Using UPET 0.3.1 with PET-MAD-S 1.6, we look for the thickness of a film with (001) faces at which the mean nearest-neighbour distance of MgTa2O6 (P4_2/mnm) comes to 1.9235 Å, to within 0.0040 Å. Runs are possible only at 4.6, 9.2, 13.8 and 18.4 Å.

First run: 4.6 Å, giving 1.8612 Å. Starting from an extreme setting gave a value that was too low. That leaves settings on one side only, and 9.2 Å comes next, with a result of 1.8827 Å.

That step went the right way but not far enough, so 13.8 Å is next. It gives 1.9236 Å. The target of 1.9235 Å is met within the tolerance, and the search is complete after three runs.

The table gives every run in order of execution.

| thickness (Å) | mean nearest-neighbour distance (Å) |
|---|---|
| 4.6 | 1.8612 |
| 9.2 | 1.8827 |
| 13.8 | 1.9236 |